**Matching a wanted density within crystals that contain tantalum**

The goal is a crystal with a density of 17.988 g/cm³. A deviation of up to 0.400 g/cm³ is accepted. There are 14 crystals that contain tantalum to choose from. We calculate them one by one with PBE in VASP 6.6.1.

The table below gives the known mean atomic mass of each candidate.

```
candidate,mean atomic mass (u)
Ta2Ag2P3Cl3 (Amm2),78
Ta3NbIr4 (I4/mmm),176
TaFeN2 (P-6m2),66
LaTaPb2O6 (R-3),83
Ta5VC6 (P-3m1),86
Ta8Si7C (Fm-3m),104
HfTa2W4N7 (C2/m),98
LiTa2AgO6 (Cmmm),57
CsLiTa2O6 (Pmm2),60
ZrTaC2 (P4/mmm),74
Ta3Ru5W2 (P2/m),142
Li2TaNbO6 (Pmm2),38
CsLiTa2O6 (R3m),60
LuTaSi2O8 (I-4),45
```

Among crystals that contain tantalum, earlier results link a higher mean atomic mass to a higher density in most cases. This guides the search.

The search begins with LuTaSi2O8, which gives a density of 7.519 g/cm³. This lies below the target. We therefore try Ta3Ru5W2, whose mean atomic mass is higher, at 142 u. Its result is 15.039 g/cm³. Too low. The next candidate should have a higher mean atomic mass. Ta3NbIr4, at 176 u, gives 18.107 g/cm³. This is the crystal that was looked for. The search took three runs.